Notes on pressure and the target minimum direct gap of SnO2 (rutile)

Goal for SnO2 (rutile): find the pressure that gives a minimum direct gap of 1.72 eV, to within 0.03 eV. Runs are done in Quantum ESPRESSO at the LDA level. We can set up runs at 0, 4, 8 and 12 GPa and at no other setting.

Starting at 8 GPa, the calculation gives 1.54 eV. Too low so far, and one run does not show which way to go. A second run at 0 GPa gives 1.13 eV. Straight-line estimate: 11.5 GPa. The run at 12 GPa, nearest to it, yields 1.72 eV. Target reached, and the search ends after three runs.